**Tuning the in-plane stress of W3MoO12 (P4/mmm) by biaxial strain in the (110) plane**

We want the biaxial strain in the (110) plane at which W3MoO12 (P4/mmm) has an in-plane stress of 9.89 GPa, with a tolerance of 1.00 GPa. Each run is an r2SCAN calculation in VASP 6.6.1. Only the following settings can be used in a run: -2.4, -1.2, +1.2 and +2.4 %.

Starting at -1.2 %, the calculation gives -5.74 GPa.

At this point the result is too low. It is known that more stretching needs more tensile stress. Applying this, the next setting is +2.4 %, and the run gives 9.99 GPa.

No further runs are needed, because this value is within the tolerance. In total, the search took two runs.

Interpolated between the runs, the setting that gives exactly 9.89 GPa is about +2.38 %.